Using CP2K and PBE, we search for the biaxial strain in the (001) plane at which Ge2N2O (Cmc2_1) reaches a volume per atom of 14.141 Å³ within 0.040 Å³. Calculations are available only at the following settings: -1.6, -0.8, 0, +0.8 and +1.6 %.

A first calculation at 0 % returns 14.386 Å³. The value so far is too high. Because stretching a crystal usually gives it more volume, the next setting should lie on the side this indicates, so we try -1.6 %. It gives 13.959 Å³. Fitting a straight line to the last two results puts the target at roughly -0.92 %. Running at -0.8 %, the nearest setting, gives 14.169 Å³. This is within the tolerance, so the search ends.